The question is which pressure brings the lattice parameter c of NiCu2Ag3Sn2 (R3m) to 21.416 Å, within 0.030 Å. Runs with PBEsol in VASP 6.6.1 are used to find it. Only the settings 0, 4, 8 and 12 GPa are accessible in the calculations.

A first calculation is made at 4 GPa. It yields 21.829 Å.

It is known that pressure usually shortens the lattice parameters. With the current value too high, this fixes the side on which the next setting lies. The run at 12 GPa gave 21.428 Å. This result lies within the tolerance, so the search ends here.